For MgCd3Sn2O8 (Pm), at which biaxial strain in the (100) plane does the band gap come to 1.04 eV within 0.01 eV? This is settled by PW91 calculations in SIESTA. The geometries used here come from an earlier relaxation with PBEsol. We can run at -2, -1, 0, +1 and +2 % and at no other settings.

Starting at −1 %, the result is 1.01 eV. The result falls short of the target, but one run alone says nothing about the direction, so −2 % is tried next and gives 1.04 eV. That is within the tolerance of the target, so the search stops here after two runs.